# A search by band gap among crystals of space group P4mm

Among 9 crystals of space group P4mm, we look for one that reaches a band gap of 2.53 eV, within 0.04 eV, calculating each candidate with TASK in GPAW. Before these calculations, the crystal structures were relaxed with PBEsol. The following table shows the mean atomic mass, known in advance for every candidate.

| candidate | mean atomic mass (u) |
|---|---|
| BaTiO3 | 46.6 |
| SrTiO3 | 36.7 |
| ZrHfPb2O6 | 78.0 |
| HfTiPb2O6 | 73.7 |
| TiSnO3 | 42.9 |
| ZrTiPb2O6 | 64.9 |
| PbTiO3 | 60.6 |
| TiSnPb2O6 | 67.7 |
| ZrSnO3 | 51.6 |

Earlier results for crystals of space group P4mm show that those with a higher mean atomic mass mostly have a larger band gap, and this guides the choice of the next candidate.

The search starts with ZrHfPb2O6, whose band gap comes out as 3.58 eV. Since the value is too high, we choose ZrSnO3, with a lower mean atomic mass of 51.6 u. The calculation gives 2.44 eV. This is too low, so the next candidate has a higher mean atomic mass: ZrTiPb2O6, with 64.9 u. It gives 3.34 eV. This is too high, so the next candidate has a lower mean atomic mass: PbTiO3, with 60.6 u. It gives 2.52 eV. This value meets the target of 2.53 eV, so the search has found its crystal.